Target for this search: a lattice parameter a of 4.119 Å for HgS (P3_221), within 0.004 Å, set by choosing the pressure. The runs are done with r2SCAN+D3(BJ) in VASP 6.6.1. At present, the calculations can be carried out at 0.5, 1, 1.5 and 2 GPa only.

The search begins at 2 GPa, which gives 4.073 Å. So far the result is too low. It is known that pressure usually shortens the lattice parameters. Following this, the search moves to 1 GPa and obtains 4.120 Å. The search is complete after two runs, since the value meets the tolerance. Exactly 4.119 Å would correspond to about 1.021 GPa, interpolated between the runs.